In this part we want to find which of 9 films with (0001) faces has an ionisation energy of 7.02 eV, within 0.10 eV. The ionisation energy is calculated for one candidate at a time with LDA in GPAW 26.7.0. Before these calculations, the crystal structures had been relaxed with PBEsol. For each candidate, the band gap is known from previous calculations:

| candidate | crystal structure | film | band gap (eV) |
|---|---|---|---|
| SiGe(0001) | R-3m | 19.2 Å, H-capped | 0.70 |
| In2O3(0001) | – | 10 Å, In at the surface | 1.40 |
| Ga2O3(0001) | R-3c | 9.0 Å | 2.89 |
| Al5InO9(0001) | – | 13 Å, In at the surface | 2.03 |
| Si3N4(0001) | P6_3/m | 5.8 Å | 2.33 |
| GeO2(0001) | P3_121 | 7.6 Å | 2.71 |
| YIn3O6(0001) | – | 10 Å, Y at the surface | 1.83 |
| Y2O3(0001) | P-3m1 | 17.3 Å | 4.22 |
| Al2O3(0001) | R-3c | 10.8 Å | 4.93 |

For films with (0001) faces, a larger band gap usually goes along with a higher ionisation energy, based on earlier results. This helped us choose the next candidate.

The first candidate is Y2O3(0001), and its ionisation energy comes out as 6.69 eV. The value is below the target, so we picked Al2O3(0001), which has a larger band gap (4.93 eV). Its result is 7.00 eV. This crystal fits the target of 7.02 eV, and the search ends after two runs.